Our task is to find the pressure at which ZrIn2PbO6 (R32) has a lattice parameter a of 5.8343 Å, within 0.0020 Å. We shall do this by running PET-OMat-S calculations in UPET. We are limited to a fixed set of settings here, namely 0, 1.5, 3 and 4.5 GPa, so no other values can be chosen.

Starting at 0 GPa, we obtain 5.8491 Å. With the value currently too high, we can use the fact that pressure usually shortens the lattice parameters. This points us to 3 GPa, which gives 5.8197 Å. Fitting a straight line to the last two runs puts the target at about 1.5 GPa. Running at the nearest available setting, 1.5 GPa, we obtain 5.8339 Å. This lies within the tolerance, so the search is finished after three runs.